We search 14 films that contain carbon for a surface energy of 2.668 J/m², with a tolerance of 0.100 J/m². Candidates are calculated one by one using r2SCAN in VASP 6.6.1.

Known values of the mean nearest-neighbour distance from earlier calculations are given for all candidates in the table below.

```json
[
  {"candidate": "Si3GeC2(100)", "crystal structure": "I-4m2", "film": "6.5 Å", "mean nearest-neighbour distance (Å)": 1.931},
  {"candidate": "SrHfB2C2(11-20)", "crystal structure": "P-3m1", "film": "4.4 Å", "mean nearest-neighbour distance (Å)": 1.960},
  {"candidate": "MgC2(001)", "crystal structure": "I4/mmm", "film": "11.2 Å", "mean nearest-neighbour distance (Å)": 1.566},
  {"candidate": "Y2C(10-11)", "crystal structure": "R-3m", "film": "9.1 Å", "mean nearest-neighbour distance (Å)": 2.401},
  {"candidate": "TaMoC2(11-20)", "crystal structure": "P-6m2", "film": "7.4 Å", "mean nearest-neighbour distance (Å)": 2.110},
  {"candidate": "HfTiC(010)", "crystal structure": "Cmmm", "film": "3.8 Å", "mean nearest-neighbour distance (Å)": 2.154},
  {"candidate": "SrC2(110)", "crystal structure": "I4/mmm", "film": "14.6 Å", "mean nearest-neighbour distance (Å)": 1.763},
  {"candidate": "TiTa2C3(001)", "crystal structure": "Immm", "film": "18.7 Å", "mean nearest-neighbour distance (Å)": 2.172},
  {"candidate": "Ta2W2CN3(100)", "crystal structure": "Imm2", "film": "5.8 Å", "mean nearest-neighbour distance (Å)": 2.096},
  {"candidate": "CsCSN(100)", "crystal structure": "Pnma", "film": "12.3 Å", "mean nearest-neighbour distance (Å)": 1.791},
  {"candidate": "Hf2TiCN2(11-20)", "crystal structure": "P3m1", "film": "7.9 Å", "mean nearest-neighbour distance (Å)": 2.112},
  {"candidate": "Hf4NbC3N2(010)", "crystal structure": "Imm2", "film": "6.8 Å", "mean nearest-neighbour distance (Å)": 2.201},
  {"candidate": "V2SiC(11-20)", "crystal structure": "R-3m", "film": "4.3 Å", "mean nearest-neighbour distance (Å)": 2.062},
  {"candidate": "Ge5C(11-20)", "crystal structure": "P3m1", "film": "3.8 Å", "mean nearest-neighbour distance (Å)": 2.149}
]
```

Earlier results for films that contain carbon show that those with a larger mean nearest-neighbour distance mostly have a higher surface energy. This guides the choice of the next candidate.

The first candidate is Si3GeC2(100). Its surface energy comes out as 1.388 J/m². We need a higher value and therefore a larger mean nearest-neighbour distance. The next candidate, HfTiC(010) (2.154 Å), yields 2.733 J/m². This crystal meets the target of 2.668 J/m², and the search stops here.